Calculations with HSE06 in VASP are used to find the shear strain between [1-100] and [11-20] at which the mean nearest-neighbour distance of SiC (P6_3mc) comes to 1.8754 Å, within 0.0007 Å. The available runs cover 0, +1.5, +3 and +4.5 % and nothing in between.

A first run at 0 % returns 1.8801 Å. The search began at one boundary of the settings, where the value proved too high. Moving to the only side left, it tries +1.5 % and finds 1.8752 Å. This lies close enough to the target to end the search. Between the runs, interpolation puts the exact value of 1.8754 Å at about +1.44 %.